Among 10 crystals of space group Cmmm, the aim was to find one whose effective electron mass is 0.269 mₑ, give or take 0.030 mₑ. Each candidate was calculated in turn with LAK, using VASP. Bear in mind that the structures were relaxed with a different method, PBEsol, before these runs. The candidates' minimum direct gaps, from calculations done earlier, are set out in this table:

| candidate | minimum direct gap (eV) |
|---|---|
| ZrGeO4 | 2.2 |
| InTl2I3 | 1.9 |
| SiGeSn2O8 | 2.5 |
| HfGeO4 | 2.5 |
| CaPt3O6 | 0.3 |
| TiSiO4 | 1.7 |
| NbBiO4 | 1.8 |
| Ba3Zr2HfO9 | 4.2 |
| Cs2Pb2I3Br3 | 1.9 |
| VGaO4 | 0.8 |

Earlier results for crystals of space group Cmmm show that those with a larger minimum direct gap mostly have a smaller effective electron mass, and I used that to guide the choice.

The first candidate was VGaO4, with an effective electron mass of 0.872 mₑ.

Too high, so I moved to a crystal with a larger minimum direct gap, namely InTl2I3 (1.9 eV), which gave 0.284 mₑ.

So this is the crystal in question, and the search ended after two runs.